**Screening crystals that contain selenium for a given minimum direct gap**

We look for a minimum direct gap of 1.29 eV, within 0.06 eV, among 14 crystals that contain selenium. Each candidate is calculated in turn with GLLB-SC in GPAW. These values rest on structures relaxed earlier with PBE.

The table below gives the known mean atomic mass of each candidate.

| candidate | structure | mean atomic mass (u) |
|---|---|---|
| Zn4TeSe2S | Pm | 72 |
| MgHg2SeS2 | P3m1 | 95 |
| SiSe2 | I-42d | 62 |
| Cd4Te3Se | P3m1 | 114 |
| Cd3HgSe2S2 | Cm | 95 |
| Mg6ZnSnSe8 | C2/m | 60 |
| MgCd2Se3 | P6_3mc | 81 |
| MgGeSe2 | P3m1 | 64 |
| Zn5PbSe6 | P3m1 | 84 |
| SnPb2SeS2 | P3m1 | 113 |
| Zn4Te2SeS | Pm | 78 |
| MgCd2HgSe4 | Pmm2 | 96 |
| Ge2Sb2Te3Se2 | Cm | 103 |
| SnPbSeS | R3m | 109 |

In previous results for crystals that contain selenium, the minimum direct gap is mostly smaller when the mean atomic mass is higher. That trend guides which candidate to try. For SiSe2, the first candidate, the result is 4.25 eV. Too high, so a higher mean atomic mass is wanted next. Cd4Te3Se, with 114 u, gives 0.90 eV. The linear estimate from the last two results is a mean atomic mass of about 108 u. The closest remaining candidate is SnPbSeS (109 u). It gives 0.44 eV. Against expectation, the result for SnPbSeS is further off. So more than the mean atomic mass matters, and we keep searching. Since the value lies below the target, we take MgHg2SeS2, whose mean atomic mass is lower at 95 u. Its result is 0.83 eV. A straight line through the last two results puts the target at a mean atomic mass of about 78 u. Of the crystals left, Zn4Te2SeS comes nearest, at 78 u, and gives 0.89 eV. Below the target. Next is Zn4TeSe2S, with a mean atomic mass of 72 u, which is lower. The calculation gives 1.30 eV. That matches the target 1.29 eV within the tolerance, and the search ends after six runs.